Which of 15 crystals of space group I4/m has an effective hole mass of 2.33 mₑ, within 0.08 mₑ? To answer this, we run r2SCAN calculations in the unnamed plane-wave code, one candidate at a time. From earlier calculations, I already know the band gap of every candidate:

\begin{tabular}{lr}
\hline
candidate & band gap (eV) \\
\hline
LaTaPb2O6 & 1.966 \\
ScTaPb2O6 & 2.836 \\
YSc4N5 & 0.420 \\
TaPb2BiO6 & 1.682 \\
In2TeS4 & 1.862 \\
Ba4CaO5 & 2.572 \\
ThIn4C4 & 0.426 \\
ZrTiPb2O6 & 2.468 \\
CaWPb2O6 & 2.420 \\
Al2TeSe4 & 1.714 \\
Ca2ZnWO6 & 3.397 \\
Sr5TeSe4 & 2.530 \\
Ba4SrO5 & 2.531 \\
Sr2ZrHfO6 & 4.436 \\
Sr4CaO5 & 3.869 \\
\hline
\end{tabular}

The choice follows a trend from earlier results. In crystals of space group I4/m, the effective hole mass is mostly larger when the band gap is larger.

Our first calculation treats Ca2ZnWO6 and gives an effective hole mass of 0.74 mₑ. The value falls short of the target. We therefore try Sr2ZrHfO6, which has a larger band gap of 4.436 eV, and obtain 2.31 mₑ. The result falls within the tolerance, so this is the crystal the search is after.